We are given 9 crystals of space group P2/m. We look for one whose transverse speed of sound equals 3.1 km/s to within 0.1 km/s. Each candidate is calculated separately with MACE-MPA-0 in MACE 0.3.16.

Earlier calculations give the mean nearest-neighbour distance of each candidate. The table below lists these values.

| candidate | mean nearest-neighbour distance (Å) |
|---|---|
| Nb5W | 2.805 |
| Y2Sc2AlInSb6 | 2.992 |
| HfCd4SiO8 | 2.057 |
| Hf2TiVN4 | 2.175 |
| CoNi2Cu | 2.487 |
| AlAgPt2Mo12 | 2.536 |
| Al5Cu | 2.732 |
| LiGa2Ag | 2.777 |
| CrCoSn2 | 2.636 |

Earlier results for crystals of space group P2/m show a trend. Those with a larger mean nearest-neighbour distance mostly have a lower transverse speed of sound. We use this to guide the choice.

We start with AlAgPt2Mo12. The calculation gives 2.6 km/s.

Too low. Next comes Hf2TiVN4, with a smaller mean nearest-neighbour distance of 2.175 Å. It yields 3.5 km/s.

Too high. Next comes CoNi2Cu, with a larger mean nearest-neighbour distance of 2.487 Å. It yields 3.1 km/s.

The result agrees with the target 3.1 km/s within the tolerance. The search ends with this crystal after three runs.